Search among 13 crystals of space group R3m for a minimum direct gap of 1.165 eV within 0.090 eV, calculating one candidate at a time with rev-vdW-DF2 in VASP 6.6.1.

From earlier calculations, the candidates have the following volumes per atom.

| candidate | volume per atom (Å³) |
|---|---|
| GeSe | 23.102 |
| YbGeBiCl | 28.727 |
| GeSnTeS | 26.321 |
| GeS | 20.444 |
| ScSbTe2Se | 28.698 |
| MgSn7O8 | 18.356 |
| Ge2Bi2Te4S | 30.124 |
| GeTe | 27.581 |
| AgSbNCl | 18.614 |
| MoTeSe | 22.850 |
| YbGePI | 26.606 |
| NaPO3 | 14.490 |
| ScBN2 | 9.980 |

Among crystals of space group R3m, a larger volume per atom has mostly gone with a smaller minimum direct gap in earlier results. The choice follows this.

Run 1 is YbGeBiCl, with minimum direct gap at 0.751 eV. That is too low, so the next candidate has a smaller volume per atom: GeSnTeS, with 26.321 Å³. It gives 0.358 eV. With GeSnTeS the result moved away from the target. So volume per atom is not all that counts, and the search continues. Being too low, this result points to a crystal with a smaller volume per atom. The choice falls on GeS (20.444 Å³), which yields 0.448 eV. The value lies below the target, and a candidate with a smaller volume per atom is taken: NaPO3 (14.490 Å³), which gives 3.041 eV. By a straight line through the last two points, the target lies near 18.798 Å³ in volume per atom. AgSbNCl (18.614 Å³) is nearest and gives 1.155 eV. This crystal lies within tolerance of the target, and the search is complete.